Using SIESTA 5.4.2 with PBE, we calculate the minimum direct gap of 10 crystals that contain molybdenum one at a time, until one reaches 1.45 eV within 0.02 eV. Before these calculations, the structures were relaxed with a different method, PBE+D3(BJ).

For every candidate the mean atomic mass is known in advance, as listed below.

| candidate | structure | mean atomic mass (u) |
|---|---|---|
| W2Mo2SeS7 | Cm | 72 |
| W3MoS8 | Imm2 | 75 |
| WMoS4 | P-6m2 | 68 |
| MoS2 | P6_3/mmc | 53 |
| WMoSe2S2 | Pm | 84 |
| WMoTe2Se2 | P-6m2 | 115 |
| MoSeS | P-6m2 | 69 |
| WMoSe2S2 | Cm | 84 |
| W3MoSe8 | Pmm2 | 107 |
| WMo3S8 | P-6m2 | 61 |

In earlier results for crystals that contain molybdenum, crystals whose mean atomic mass is higher mostly have a minimum direct gap that is smaller. This gives us a reasonable order in which to try the candidates.

1. We begin with W3MoSe8, which gives 1.18 eV.
2. That lies below the target, so we look for a lower mean atomic mass. The choice is WMoSe2S2 (Pm), whose mean atomic mass is 84 u, and the result is 1.46 eV.

With this, the target of 1.45 eV is met, and the search among the crystals ends.